## Searching crystals that contain gallium for a target minimum direct gap

Here I try to find, out of 8 crystals that contain gallium, one whose minimum direct gap is 1.785 eV within 0.100 eV. Each candidate is calculated separately with r2SCAN0 in VASP 6.6.1.

For each candidate, the volume per atom is available from earlier calculations:

```
candidate           volume per atom (Å³)
AgGaS2 (P-4m2)                      21.3
Mg2Al3GaO8 (R-3m)                    9.5
GaAgTe2 (P-4m2)                     30.3
Mg2GaIn3O8 (R-3m)                   12.0
GaP (zinc blende)                   20.0
GaSb (zinc blende)                  28.2
GaAgSe2 (P-4m2)                     24.5
YGaN2 (R-3m)                        11.8
```

I chose candidates with this in mind: among crystals that contain gallium, earlier results show that the minimum direct gap is mostly smaller where the volume per atom is larger.

Starting with YGaN2, I obtain a minimum direct gap of 4.297 eV. Since the value is above the target, I choose AgGaS2, whose volume per atom is larger at 21.3 Å³. Its result is 2.863 eV. A straight line through the last two results puts the target at a volume per atom of about 28.4 Å³. Of the remaining candidates, GaSb comes nearest (28.2 Å³), and it gives 1.825 eV. With this result, the search is complete. This is the crystal I was after.